HSE06@PBE calculations in GPAW are used to identify, among 12 films with (100) faces, a crystal whose ionisation energy equals 7.5 eV within 0.1 eV. One candidate is calculated at a time. The crystal structures had been relaxed beforehand with PBEsol.

Values of the band gap from earlier calculations are given below for all candidates.

```
candidate	crystal structure	film	band gap (eV)
SnSiO4(100)	P-42_1m	6.7 Å	3.7
PbCl2(100)	Pnma	15.1 Å	3.8
Al2InAs2P(100)	I-4m2	4.1 Å	2.2
SrBrF(100)	P4/nmm	8.4 Å	5.4
ZrHfO4(100)	P2_1	10.1 Å	5.2
AlGa4As5(100)	Imm2	6.0 Å	0.8
Cd3Te2Se(100)	Imm2	4.5 Å	2.7
AlB2N3(100)	I-4m2	8.1 Å	2.8
SiO2(100)	P4_32_12	7.6 Å	7.6
Al5As3P2(100)	Imm2	7.9 Å	1.9
ZrO2(100)	Pca2_1	7.9 Å	5.5
HfSnS4(100)	P2_1	18.6 Å	1.4
```

In previous results for films with (100) faces, the band gap and the ionisation energy tend to rise together, so a larger band gap is taken to indicate a higher ionisation energy when candidates are selected.

A value of 6.4 eV is obtained for AlB2N3(100), the first candidate.

Since this result is too low, a crystal with a larger band gap is selected next: PbCl2(100), with 3.8 eV, which gives 6.4 eV.

The value falls short of the target, so a candidate with a larger band gap is chosen. For SrBrF(100) (5.4 eV), 6.8 eV is obtained.

A larger band gap is sought next because the value is too low, and ZrO2(100), with a band gap of 5.5 eV, gives 8.5 eV.

The wanted crystal could not be located among the candidates examined. It is inferred from the results and the governing rule that its band gap lies between 5.4 eV and 5.5 eV, a range in which no untried candidate is found. Across the four runs performed, the closest value, 6.8 eV, was computed for SrBrF(100).